The question is at which thickness of a film with (11-20) faces the work function of YSi2 (P6/mmm) reaches 3.84 eV, within 0.03 eV. I approached it with PBEsol calculations in GPAW. Runs are possible at 4.1, 6.1, 8.1 and 10.2 Å and at no other settings.

At 4.1 Å, the calculation gives 4.36 eV.

An extreme setting was used first, and the value it produced is too high. The remaining options are all on one side, so the next run is at 8.1 Å, with the result 3.98 eV.

Since the previous step helped but did not suffice, 10.2 Å was tried next and gave 3.85 eV.

This meets the target within the tolerance. The search is complete after three runs.